GaAs (zinc blende): adjusting the strain along [111] under uniaxial stress to reach a set mean nearest-neighbour distance

Using GPAW 26.7.0 and PBEsol, we search for the strain along [111] under uniaxial stress at which GaAs (zinc blende) reaches a mean nearest-neighbour distance of 2.4681 Å within 0.0009 Å. Calculations are available only at the following settings: -1, 0, +1 and +2 %.

The first run, at +1 %, gives 2.4660 Å. Recall that stretching a crystal usually moves its atoms apart. The value so far being too low, the next run takes +2 %, and the result is 2.4682 Å. Here the result meets the target within the tolerance, and the search is complete after two runs. An interpolated estimate for exactly 2.4681 Å is about +1.95 %.